### Finding the pressure that gives Mg2ZnSnO4 (I4mm) the wanted minimum direct gap

For Mg2ZnSnO4 (I4mm), I look for the pressure that brings the minimum direct gap to 2.20 eV, with a tolerance of 0.01 eV. Each run is a PBEsol calculation in SIESTA 5.4.2. I can only run the calculation at the following settings: 0, 2, 4 and 6 GPa.

A run at 4 GPa comes first, and it yields 2.23 eV. Since the result lies above the target and one run says nothing about the direction, I add a run at 6 GPa, which gives 2.26 eV. Fitting a straight line through the two latest runs, I estimate 2.0 GPa. At 2 GPa, the closest setting available, the value is 2.20 eV. That is close enough to the target of 2.20 eV, and I stop after three runs.